I looked for an electronic permittivity of 3.57, within 0.20, among 10 crystals of space group P-3m1. Each candidate was calculated in turn, using PBE+D3(BJ) in VASP 6.6.1.

The table lists the minimum direct gap of every candidate. These values come from earlier calculations.

```
candidate  minimum direct gap (eV)
Pd3P2S8                       1.55
WMoSe4                        1.32
CaH2O2                        4.31
ZrSn2S6                       1.46
HfSnS4                        1.61
MgB2H8                        4.77
Al2S3                         1.81
MgB2Br8                       2.15
MgH2O2                        4.53
MgB2F8                        8.32
```

Earlier results for crystals of space group P-3m1 show that those with a larger minimum direct gap mostly have a lower electronic permittivity. I used that to pick the next candidate. I started with HfSnS4, which gave 8.23. The result was above the target. So I went to a larger minimum direct gap and chose CaH2O2 (4.31 eV). That gave 2.73. Too low. Next was MgB2Br8, with a smaller minimum direct gap of 2.15 eV. The result was 3.60. That matches 3.57 within the tolerance. This is the one. It took three runs.